### Screening crystals with the wurtzite structure by minimum optical phonon frequency

The target is a minimum optical phonon frequency of 125.9 cm⁻¹, with a tolerance of 8.0 cm⁻¹. There are 10 crystals with the wurtzite structure to choose from. Each minimum optical phonon frequency comes from a PET-OMAD-S+D3(BJ) calculation in UPET. Earlier calculations give the volume per atom for every candidate. They are listed here.

| candidate | volume per atom (Å³) |
|---|---|
| CdSe | 27.26 |
| AlN | 10.28 |
| InAs | 27.37 |
| BeO | 6.76 |
| InSb | 33.34 |
| GaAs | 21.98 |
| InN | 15.23 |
| GaSb | 27.45 |
| GaN | 11.19 |
| InP | 24.68 |

For crystals with the wurtzite structure, earlier data link volume per atom and minimum optical phonon frequency in opposite directions. A larger volume per atom mostly comes with a lower minimum optical phonon frequency. The search follows this link. First, InAs is calculated. It gives 36.4 cm⁻¹. The value is too low. The next crystal, GaAs, has a smaller volume per atom of 21.98 Å³. The result is 46.9 cm⁻¹. The result is below the target. The next candidate should have a smaller volume per atom. That is InN, at 15.23 Å³, which gives 77.9 cm⁻¹. The last result is too low. A smaller volume per atom should help, so AlN (10.28 Å³) is calculated. It gives 225.1 cm⁻¹. The last two results, joined by a straight line, suggest a volume per atom of about 13.62 Å³. GaN is nearest among those left, at 11.19 Å³. It gives 131.4 cm⁻¹. The search is complete after five runs. This crystal meets the target.